This memo tracks a search on Bi2TeSe2 (R-3m). The biaxial strain in the (11-20) plane is varied until the density is 7.11 g/cm³ within 0.02 g/cm³. All runs use rev-vdW-DF2 in VASP 6.6.1. The calculations cover 0, +1.5, +3 and +4.5 %. No other settings are available.

Run 1 at 0 % gives 7.59 g/cm³.

The last result was too high. The next step follows because stretching a crystal usually lowers its density. It is +1.5 %, which gives 7.43 g/cm³.

A straight line through the last two runs reaches the target at about +4.5 %. The nearest available setting is +4.5 %. It gives 7.11 g/cm³.

The result is close enough to 7.11 g/cm³. The search ends here, after three runs.